## Search among crystals of space group R3m for a specified Young's modulus

Target: a Young's modulus of 342.8 GPa, within 10.0 GPa, among 14 crystals of space group R3m. Each candidate is calculated in turn with PET-MAD-S 1.6 in UPET 0.3.1. For each candidate, the volume per atom is already known from earlier calculations:

| candidate | volume per atom (Å³) |
|---|---|
| Si3Ge7 | 21.990 |
| Si2Ge3Sn2C | 21.614 |
| Si3Ge2Sn5 | 27.970 |
| AlGa4Sb5 | 29.035 |
| VInC2 | 13.914 |
| TaNb3WC5 | 11.086 |
| Si6GeSn | 22.085 |
| AlGaIn2Sb4 | 32.071 |
| Ti4WC2N3 | 9.885 |
| Al2AsP | 21.701 |
| Al2InBSb4 | 27.869 |
| ZnPtAs2 | 21.853 |
| Rb3KZnP2 | 37.230 |
| MgSnN2 | 14.109 |

Guided by earlier results for crystals of space group R3m, where a larger volume per atom mostly came with a lower Young's modulus, the search picks candidates accordingly. Run 1: Si2Ge3Sn2C, with 105.9 GPa. The value is below target. A smaller volume per atom should help, so Ti4WC2N3 (volume per atom 9.885 Å³) was run next and gives 365.7 GPa. A straight line through the last two results puts the target at a volume per atom of about 10.919 Å³. Of the remaining candidates, TaNb3WC5 comes nearest (11.086 Å³), and it gives 343.3 GPa. Target of 342.8 GPa met. This crystal is the one the search was after.